### The Young's modulus across crystals of space group Cmmm and the choice of a candidate

The task is to identify, among 11 crystals of space group Cmmm, a crystal whose Young's modulus equals 237 GPa within 10 GPa. Calculations are performed with PBE in VASP for one candidate at a time.

For each candidate, the mean nearest-neighbour distance is already known from previous calculations, as the table shows.

```
candidate  mean nearest-neighbour distance (Å)
YTaO4                                   2.0387
IrRu3O8                                 1.9613
Si2GeSnO8                               1.8404
YAl3N4                                  2.0934
LaTaO4                                  2.0661
NbMo                                    2.7796
Zn2SeO                                  2.1317
TiMo3                                   2.7174
ScTaO4                                  2.0132
LiFeF4                                  1.9606
Sr3CaSe4                                3.0838
```

For crystals of space group Cmmm, earlier results indicate that a larger mean nearest-neighbour distance mostly comes with a lower Young's modulus, so the next candidate is picked accordingly.

The calculation for Si2GeSnO8, the first candidate, yields 342 GPa. The result is above the target, so we continue with YAl3N4, a candidate with a larger mean nearest-neighbour distance (2.0934 Å), and obtain 337 GPa. This is too high, so the next candidate should have a larger mean nearest-neighbour distance. We choose TiMo3, whose mean nearest-neighbour distance is 2.7174 Å, and obtain 232 GPa. This lies within the tolerance around the target of 237 GPa, so this crystal is the one sought, found after three runs.